At which pressure does the Debye temperature of ScAs (rock salt) come to 421.08 K, within 2.00 K? The question is addressed by calculations with PET-OMAD-S, carried out in UPET 0.3.1. Calculations are available only at 0, 5, 10 and 15 GPa, so the question can be answered only for these settings.

A first calculation is made at 0 GPa and gives 390.72 K. Because the opening run at the extreme end of the range already produced a value below the target, the search could move in one direction only. At 5 GPa the result was 403.60 K. Drawing a straight line through the two most recent results puts the target near 11.8 GPa. The closest setting that can be used, 10 GPa, yields 421.28 K. In total three runs were needed, as this result falls within the tolerance.